# Finding the strain along [001] under uniaxial stress that gives Si5Ge2C3 (Cm) a chosen volume per atom

For Si5Ge2C3 (Cm), the goal is a volume per atom of 13.84 Å³, with a tolerance of 0.02 Å³. The setting to vary is the strain along [001] under uniaxial stress, and each run is a PBEsol calculation in GPAW. The available runs cover 0, +1.2, +2.4 and +3.6 % and nothing in between.

At 0 %, the first calculation yields 13.81 Å³. The value so far is too low. Since stretching a crystal usually gives it more volume, the next setting to try is +1.2 %, which gives 13.89 Å³. The result for 0 % and the result for +1.2 % lie on either side of 13.84 Å³, and these two settings are neighbours, so nothing in between is available. Neither value is within the tolerance. The closest is 13.81 Å³, obtained with 0 %, and a straight line between the two results reaches the target at about +0.4 %.